Screening films that contain gallium for a crystal with a given ionisation energy

We screen 14 films that contain gallium for an ionisation energy of 5.46 eV, allowing 0.05 eV, with sequential r2SCAN calculations in VASP. Before computing these values, we optimize the structures with PBE. For each candidate, the band gap is known from earlier calculations, as the following table shows.

```
candidate           crystal structure                    film  band gap (eV)
GaIn2SbP2(11-20)                 P3m1                   6.4 Å           0.72
Al4GaP5(100)                    I-4m2                   3.9 Å           2.53
Ga2O3(100)                       C2/m                   6.1 Å           2.63
Ga3As2N(100)                     Imm2                   7.6 Å           1.48
GaInAsN(11-20)                   P3m1                   5.6 Å           0.37
GaN(10-10)                   wurtzite                  11.2 Å           1.81
Ga3Sb2As(100)                    Imm2                   8.6 Å           0.93
Al2GaAs3(100)                       –  8 Å, As at the surface           1.45
GaCuSeS(010)                       Cc                   3.9 Å           2.26
Al3GaPN3(11-20)                  P3m1                   6.6 Å           1.52
AlGa2In2P5(11-20)                 R3m                   6.0 Å           0.88
GaAlSb2(11-20)                    R3m                   6.6 Å           0.26
Al2Ga2InSb5(11-20)                R3m                   6.7 Å           0.31
GaAlN2(010)                        Cm                   7.9 Å           2.54
```

For films that contain gallium, a larger band gap mostly goes with a higher ionisation energy in earlier results. We use this trend to choose the next candidate.

Al4GaP5(100) comes first, with a calculated ionisation energy of 6.23 eV. The value exceeds the target. We therefore choose Ga3As2N(100), whose band gap is smaller at 1.48 eV, and obtain 5.46 eV. This crystal is therefore the one we look for, and the search ends.